Among 11 crystals that contain cobalt, we look for one with a maximum atomic spin moment of 3.5 μB, within 0.1 μB. We calculate candidates one by one with PBE in CP2K 2026.2. The structures come from an earlier relaxation with LDA.

The table lists the density of states near the Fermi level of every candidate, taken from earlier calculations.

\begin{tabular}{lr}
\hline
candidate & DOS within 0.2 eV of the Fermi level (states/eV per atom) \\
\hline
Fe3Co4Pt (I4/mmm) & 0.59 \\
Co2Pd (CdI2 type) & 0.78 \\
FeCoNi2 (Cm) & 0.82 \\
Fe7Co (Im-3m) & 0.80 \\
Mn2FeCoB4 (Pm) & 0.48 \\
CoWAs (P4/nmm) & 0.83 \\
CoRuAs (P4/nmm) & 0.87 \\
LiCdCo4Au2 (Pmmm) & 0.97 \\
Mn2Co4GeSb (R-3m) & 0.24 \\
Fe3CoNiPt (P3m1) & 0.78 \\
Fe2Co2Pt (I4mm) & 0.64 \\
\hline
\end{tabular}

The choice follows a trend seen in earlier results for crystals that contain cobalt. Those with a higher density of states near the Fermi level mostly have a smaller maximum atomic spin moment.

1. Our first choice, Co2Pd, yields 1.8 μB.
2. We need a higher value, so we choose Mn2FeCoB4, with a lower density of states near the Fermi level of 0.48 states/eV per atom. Its result is 1.8 μB.
3. The value is too low. Next comes Mn2Co4GeSb, whose density of states near the Fermi level of 0.24 states/eV per atom is lower, and it gives 3.5 μB.

This is the crystal we are looking for, so the search stops here.